### Target minimum direct gap of InSb (wurtzite) and the corresponding thickness of a film with (10-10) faces

We require the thickness of a film with (10-10) faces that brings the minimum direct gap of InSb (wurtzite) to 0.50 eV (tolerance 0.05 eV). Runs were made with GPAW at the PBE level. The geometries used here are those obtained from an earlier relaxation with PBEsol. Only the settings 4, 8, 12 and 15.9 Å are available for calculation.

The initial run was made at 4 Å and gave 1.53 eV.

Because the first setting was at the edge of the range and its value was too high, the remaining settings all lie in one direction. 8 Å follows and returns 0.84 eV.

Moving the right way, but not far enough: the search continued to 15.9 Å, giving 0.48 eV.

The value falls within tolerance, which concludes the search after three runs.